Among 14 crystals that contain indium, which one reaches a band gap of 0.44 eV, to within 0.09 eV? Candidates are calculated one by one with PBE+D3(BJ) in SIESTA 5.4.2. The crystal structures had been relaxed with PBEsol before these calculations. The following table gives the known mean atomic mass for every candidate.

| candidate | structure | mean atomic mass (u) |
|---|---|---|
| Al2InN3 | Cmc2_1 | 35.1 |
| GaInAs2 | Cm | 83.6 |
| Al4GaInN6 | Cm | 31.4 |
| GaInSb2 | P3m1 | 107.0 |
| AlGaIn4Sb2As4 | C2 | 91.6 |
| AlGaInAs3 | Fdd2 | 72.7 |
| In4Sb3P | Cm | 106.9 |
| Ga3InSb4 | P-4m2 | 101.4 |
| GaIn5N6 | P3m1 | 60.7 |
| Al4GaIn5P10 | Pm | 53.1 |
| Al2In3P5 | Cm | 55.3 |
| AlGaInAs3 | P1 | 72.7 |
| Al7InN8 | P4/mmm | 26.0 |
| In2CdO4 | spinel | 58.0 |

Earlier results for crystals that contain indium show that those with a higher mean atomic mass mostly have a smaller band gap. This guides the choice of the next candidate.

1. The first candidate is GaIn5N6, and its band gap comes out as 0.00 eV.
2. The value falls short, so I move to Al2In3P5, where the mean atomic mass is lower (55.3 u). It gives 1.25 eV.
3. The last two results, on a straight line, call for a mean atomic mass near 58.8 u. In2CdO4 comes closest with 58.0 u and gives 1.08 eV.

Summary after three runs: the search found no crystal. With 0.44 eV as the target, the search rule and the results in hand place the wanted mean atomic mass between 58.0 u and 60.7 u, and no remaining candidate has a value there. The closest result was 0.00 eV, for GaIn5N6.